Biaxial strain in the (001) plane needed to reach a target mean nearest-neighbour distance for AlCo2CuO4 (C2/m)

Using UPET with PET-OMat-S, we look for the biaxial strain in the (001) plane at which the mean nearest-neighbour distance of AlCo2CuO4 (C2/m) comes to 1.8742 Å, to within 0.0020 Å. Sampling is restricted to -2, -1, 0, +1 and +2 %, with nothing in between.

At 0 %, the first run gives 1.8781 Å. The value so far is too high. Since stretching a crystal usually moves its atoms apart, the next run moves to -2 %, which gives 1.8562 Å. With the target between the values at -2 % and 0 %, the next run at -1 % gives 1.8672 Å. Outcome: no setting qualifies. The target, 1.8742 Å, sits between the results for the adjacent settings -1 % and 0 %, and both miss the tolerance. Best is 0 %, at 1.8781 Å. A linear estimate places the target near -0.4 %.

The table gives every run in order of execution.

| strain (%) | mean nearest-neighbour distance (Å) |
|---|---|
| 0 | 1.8781 |
| -2 | 1.8562 |
| -1 | 1.8672 |